My goal was to find, among 13 crystals that contain tin, one whose elastic constant C44 comes to 19.87 GPa within 3.00 GPa. I ran LDA calculations in GPAW for one candidate at a time. Earlier calculations give the volume per atom for each candidate, as follows:

| candidate | structure | volume per atom (Å³) |
|---|---|---|
| Si5Sn | P3m1 | 21.8 |
| Sn2SeS | P4/mmm | 24.3 |
| LuZnSn | half-Heusler | 21.2 |
| MgCuPdSn | F-43m | 15.6 |
| ScNi2Sn | Heusler | 14.2 |
| Ni3Sn | Cu3Au type | 12.0 |
| SnPb2TeSe2 | I4/mmm | 28.2 |
| ScPd2Sn | Heusler | 16.6 |
| YAg2Sn | Heusler | 19.9 |
| Pd3Sn | Cu3Au type | 15.3 |
| Ba2ZrSnO6 | Fm-3m | 13.9 |
| LiMgAgSn | F-43m | 17.6 |
| SnSe | rock salt | 25.4 |

I chose with one rule in mind: for crystals that contain tin, earlier results show the volume per atom and the elastic constant C44 mostly move in opposite directions, so a larger volume per atom points to a lower elastic constant C44.

1. The first candidate was SnPb2TeSe2. Its elastic constant C44 is 14.87 GPa.
2. That was too low. I tried SnSe next, with a volume per atom of 25.4 Å³, which is smaller, and found 19.75 GPa.

So this one fits, and I did not need to look further.